Identification of a crystal with a given bulk modulus from among crystals of space group R3m that contain carbon

Using MACE-MPA-0 in MACE, the bulk modulus is calculated for one candidate after another, in order to find which of 10 crystals of space group R3m that contain carbon reaches 186.25 GPa within 5.00 GPa. Earlier calculations give the following values of volume per atom for the candidates.

| candidate | volume per atom (Å³) |
|---|---|
| MoSiC2 | 11.676 |
| Si4SnC5 | 11.630 |
| TaNb3B3C | 12.021 |
| Sc2Hf3C4N | 12.560 |
| Hf4TiCN4 | 11.421 |
| NbVPC | 12.614 |
| Ti7TaC4 | 13.344 |
| HfTiWC | 15.129 |
| Ti5AlRuC3 | 12.684 |
| NbGaC2 | 13.531 |

The choice is guided by earlier results for crystals of space group R3m that contain carbon: where the volume per atom is larger, the bulk modulus mostly takes a smaller value.

Starting with MoSiC2, the calculated bulk modulus is 164.67 GPa.

The result lies below the target. The next choice is therefore Hf4TiCN4, whose volume per atom of 11.421 Å³ is smaller. Its result is 271.32 GPa.

The last two results, joined by a straight line, point to a volume per atom of about 11.624 Å³. The nearest candidate left is Si4SnC5 (11.630 Å³), which gives 189.77 GPa.

As this agrees with the target value of 186.25 GPa within the tolerance, this crystal is the one sought.